**Screening sheets that contain iodine for a specified ionisation energy**

A crystal with an ionisation energy of 5.11 eV, within 0.05 eV, was sought among 11 sheets that contain iodine. The ionisation energy was calculated for one candidate after another with PBE+D3(BJ) in GPAW 26.7.0.

The mean nearest-neighbour distance of each candidate is known from earlier calculations and is listed below.

```
candidate          form  mean nearest-neighbour distance (Å)
CdPbI4     single layer                                 3.06
Bi2PICl2   single layer                                 2.74
CdGeI4         2 layers                                 3.00
YIO        single layer                                 2.61
NaGeI3     single layer                                 2.81
HgI2           2 layers                                 2.84
SnPbI6         2 layers                                 2.94
AsI3           3 layers                                 2.87
CuAgI2         2 layers                                 2.71
AuI            3 layers                                 2.66
BiI3           2 layers                                 3.09
```

Earlier results for sheets that contain iodine show that those with a larger mean nearest-neighbour distance mostly have a higher ionisation energy, and this was used to guide the choice of candidates.

A value of 6.09 eV was obtained for CdPbI4, the first candidate. To bring the result down, Bi2PICl2 was taken next, as its mean nearest-neighbour distance of 2.74 Å is smaller. It gave 5.12 eV. The target of 5.11 eV is met within the tolerance, so this crystal is the one that was sought.